Target: a gap between filled and empty levels of 0.18 eV for Mg2InAgS4 (I-42m), within 0.08 eV. The setting varied is share of S replaced by Bi, and each run uses r2SCAN in VASP. The available settings are limited to 0, 5, 12.5 and 25 %.

Starting at 5 % gives 0.73 eV.

This lies above the target, and one point gives no direction. A second run at 12.5 % returns 0.20 eV. This is within the tolerance, so the search ends.